Determination of the biaxial strain in the (0001) plane at which Si7Ge3 (R3m) attains a specified mean nearest-neighbour distance

The aim is to find the biaxial strain in the (0001) plane at which Si7Ge3 (R3m) has a mean nearest-neighbour distance of 2.377 Å, to within 0.001 Å. Calculations were performed with PBEsol using VASP 6.6.1. Calculations are available only at the following settings: -1, 0, +1 and +2 %.

At +1 %, the initial calculation yields 2.375 Å.

As stretching a crystal usually moves its atoms apart, and the value obtained so far was too low, the search continued with +2 %. The result was 2.380 Å. For this entry no available setting is accepted. The target, 2.377 Å, falls between the results at +1 % and +2 %, two neighbouring settings, and neither is within the tolerance. The closest value, 2.375 Å, comes from +1 %. On a straight line between the two results the target corresponds to about +1.4 %.